Using Quantum ESPRESSO 7.5 at the PBEsol level, I search for the biaxial strain in the (001) plane that brings the Poisson's ratio of BPO4 (I-4) to 0.103, with a tolerance of 0.001. Only the settings 0, +0.5, +1 and +1.5 % could be computed, so the answer has to be chosen from among them.

I begin at 0 %, where I find 0.110. I began at an extreme of the setting range and obtained a value above the target. That left settings on one side only, and I continued with +1 %, which yielded 0.104. This matches the target of 0.103 within the tolerance, so I stopped the search after two runs.